This memo sets out a search for the biaxial strain in the (111) plane giving Si (diamond) an electronic permittivity of 13.090 within 0.010, using PBE calculations in VASP. For this study, calculations are possible at -2, -1, 0, +1 and +2 % and at no other setting.

The first run, at 0 %, gives 13.003.

Too low, and the direction is not yet known, so a second point was taken at +2 %, giving 13.233.

The last two runs, joined by a straight line, point to about +0.8 %. The run at +1 %, the nearest available, gives 13.096.

The value falls within tolerance, which concludes the search after three runs.